**The volume per atom of Al2NiCu (P4/mmm) as a function of biaxial strain in the (001) plane**

The aim was to find the biaxial strain in the (001) plane at which the volume per atom of Al2NiCu (P4/mmm) came to 12.71 Å³, within 0.01 Å³. The runs used MACE-MPA-0 in MACE. Only a fixed set of settings was available for the simulations: 0, +1.2, +2.4 and +3.6 %.

A first calculation at 0 % yielded 12.49 Å³. With the current value too low, the search drew on a basic fact: stretching a crystal usually gives it more volume. Following it, the next run was made at +2.4 % and gave 12.62 Å³.

A linear estimate from the last two runs put the target near +4.1 %, so the run was made at +3.6 %, the closest setting available. It gave 12.71 Å³. That settled it. The result lay within the tolerance, and three runs had been enough.

Each run mentioned above is listed here in the order in which it was done.

```
strain (%),volume per atom (Å³)
0,12.49
2.4,12.62
3.6,12.71
```